The density of PdPtSiGe (Pm) as a function of the pressure

Using the unnamed code with PBE, we search for the pressure at which the density of PdPtSiGe (Pm) comes to 11.06 g/cm³ within 0.03 g/cm³. Runs can be carried out at 0, 2.5, 5, 7.5 and 10 GPa but not in between or beyond these settings.

Our first run is at 0 GPa and gives 10.43 g/cm³. So far the value is too low. Since pressure raises the density, the next run moves to the side that this points to, with 5 GPa, and gives 10.77 g/cm³. From a linear estimate based on the last two runs, the target lies at about 9.3 GPa. Running at 10 GPa, the nearest available setting, yields 11.07 g/cm³. This meets the tolerance, and the search ends here, having taken three runs in total.